We look for the pressure that brings the mean nearest-neighbour distance of CoNiRuSi6 (I4mm) to 2.307 Å (tolerance 0.001 Å), calculating with r2SCAN in VASP 6.6.1. Runs are restricted to 0, 1.5, 3, 4.5 and 6 GPa, and no other settings can be requested.

The first run, at 0 GPa, gives 2.319 Å. So far the result is too high. It is known that pressure usually brings the atoms closer together, so 3 GPa is the next setting to try. It gives 2.307 Å. The result lies within the tolerance, and the search ends after two runs.